## HfZnCdGeO6 (R3): finding the right biaxial strain in the (0001) plane for a target minimum direct gap

So for HfZnCdGeO6 (R3), we're looking for the biaxial strain in the (0001) plane where the minimum direct gap comes out at 2.13 eV, within 0.01 eV. The runs are PBEsol, done in Quantum ESPRESSO. Structures first, then these numbers. The structures were relaxed with PBE. Runs are possible at 0, +0.75, +1.5 and +2.25 %. That's the full list.

We start at 0 %. That gives 2.27 eV. The first run used the extreme setting. Its value came out too high. That leaves one direction. We try +0.75 % and get 2.20 eV. Draw a straight line through the last two runs. It hits the target at about +1.50 %. The nearest setting we can use is +1.5 %. There we get 2.13 eV. That is within the tolerance. We stop here.

This table collects the runs we just went through, in order.

| strain (%) | minimum direct gap (eV) |
|---|---|
| 0 | 2.27 |
| 0.75 | 2.20 |
| 1.5 | 2.13 |